### Surface energy target across films that contain magnesium

Search across 8 films that contain magnesium. Target surface energy: 0.49 J/m² ± 0.02 J/m². Each candidate is run with r2SCAN in GPAW 26.7.0.

Earlier calculations supply mean nearest-neighbour distance for all candidates, listed below.

| candidate | crystal structure | film | mean nearest-neighbour distance (Å) |
|---|---|---|---|
| MgTe(10-10) | wurtzite | 15.8 Å | 2.76 |
| LiMgAs(110) | half-Heusler | 6.6 Å | 2.61 |
| MgSe(11-20) | wurtzite | 6.3 Å | 2.52 |
| MgS(001) | rock salt | 12.9 Å | 2.56 |
| SrMgSe2(110) | P4/mmm | 8.9 Å | 2.81 |
| MgCdHgTe3(010) | Imm2 | 9.2 Å | 2.77 |
| Mg2Ge(111) | antifluorite | 7.4 Å | 2.72 |
| MgPbTeSe(11-20) | R3m | 6.4 Å | 2.73 |

The choice follows a trend seen before in films that contain magnesium. A larger mean nearest-neighbour distance there mostly means a lower surface energy.

First candidate: LiMgAs(110). Surface energy: 0.77 J/m².

This is too high, so a crystal with a larger mean nearest-neighbour distance comes next: MgCdHgTe3(010), whose mean nearest-neighbour distance is 2.77 Å. It gives 0.27 J/m².

From a linear estimate, the target lies at a mean nearest-neighbour distance of about 2.70 Å. Mg2Ge(111) has 2.72 Å and yields 0.66 J/m².

The last two points, joined by a straight line, reach the target at mean nearest-neighbour distance ≈ 2.74 Å. Next MgPbTeSe(11-20) (2.73 Å): 0.50 J/m².

Result for MgPbTeSe(11-20), 0.50 J/m², satisfies the target of 0.49 J/m² after four runs.